The search covers 9 crystals that contain tantalum and seeks a density of 8.114 g/cm³, within 0.400 g/cm³. The density of each candidate is calculated separately with PBEsol in the unnamed plane-wave code.

For all candidates, the mean atomic mass is already available, as listed below.

\begin{tabular}{lrr}
\hline
candidate & structure & mean atomic mass (u) \\
\hline
TaWMo2N4 & Amm2 & 76.6 \\
TaMnB4 & Pmmm & 46.5 \\
TaW3 & P4\_2/mmc & 183.1 \\
TaAlO4 & P-4m2 & 45.3 \\
TaGaCd2Bi4 & Pmm2 & 163.9 \\
TiTaRhRu & P4mm & 108.2 \\
Zr4TaV3C4N4 & P3m1 & 50.2 \\
TaSi4C5 & R3m & 35.3 \\
TaW2 & P-3m1 & 182.9 \\
\hline
\end{tabular}

The choice of candidates is guided by earlier results for crystals that contain tantalum, in which a higher mean atomic mass mostly coincides with a higher density.

For TaW3, the first candidate, the calculation gives 18.585 g/cm³. To bring the value down, the next candidate is TaMnB4, with a lower mean atomic mass of 46.5 u. Its result is 9.256 g/cm³. Because the result is too high, TaSi4C5 is calculated next. Its mean atomic mass of 35.3 u is lower, and it yields 5.301 g/cm³. From a linear estimate, the target corresponds to a mean atomic mass of about 43.3 u. The search continues with TaAlO4, whose mean atomic mass of 45.3 u is nearest, and obtains 7.721 g/cm³. This crystal fulfils the condition, which concludes the search.